This search finds the biaxial strain in the (001) plane that brings the maximum zone-centre phonon frequency without LO shift of WO3 (P4/nmm) to 987.4 cm⁻¹, with a tolerance of 6.0 cm⁻¹. All runs were done with PBEsol in VASP 6.6.1. Keep in mind that the calculations are available at -1.5, -0.75, 0, +0.75 and +1.5 % and at no other settings.

Starting at 0 %, we obtain 1035.3 cm⁻¹. Too high. One run is not enough to know which way to go, so the next run is at +1.5 %. It gives 975.9 cm⁻¹. Between 0 % and +1.5 % the value crosses the target, so we run at +0.75 % and get 1006.3 cm⁻¹. The target of 987.4 cm⁻¹ is bracketed by +0.75 % and +1.5 %, two neighbouring settings, and no available setting hits it within the tolerance. We report +1.5 % as the closest, at 975.9 cm⁻¹. Drawing a straight line between the two results gives a crossing at about +1.22 %.